Using PET-OMat-S in UPET 0.3.1, we look through 15 crystals that contain gallium one by one for an estimated Vickers hardness of 19.37 GPa, within 0.40 GPa.

From previous calculations, the volume per atom of each candidate is as follows.

```
candidate             volume per atom (Å³)
Al3Ga3SbAs5 (P3m1)                  24.741
GaIn2AsN2 (P3m1)                    18.326
AlGa3In2N6 (Pm)                     12.960
Al2Ga2InSb5 (R3m)                   31.371
AlGa5As6 (P3m1)                     23.773
AlGaIn2Sb2As2 (Pmm2)                29.774
AlGa4Sb2As3 (R3m)                   26.337
AlGa2In2Sb5 (I-4m2)                 32.581
Al3GaSbAs3 (Amm2)                   25.282
GaBP2 (P3m1)                        16.013
Ga3In2Sb3As2 (Cm)                   29.791
AlGa2SbP2 (I-4m2)                   23.645
AlGa5Sb6 (Cm)                       30.080
Al2Ga3BN6 (P3m1)                    10.269
Ga2InSbAs2 (Imm2)                   27.675
```

Previous results for crystals that contain gallium point to a trend: a larger volume per atom mostly comes with a lower estimated Vickers hardness. The search follows this trend.

For AlGa2SbP2, the first candidate, the calculated estimated Vickers hardness is 5.65 GPa. The value falls short of the target, which points to a smaller volume per atom. The next candidate is Al2Ga3BN6, with 10.269 Å³, giving 19.32 GPa. This is the crystal we were looking for, so the search ends here.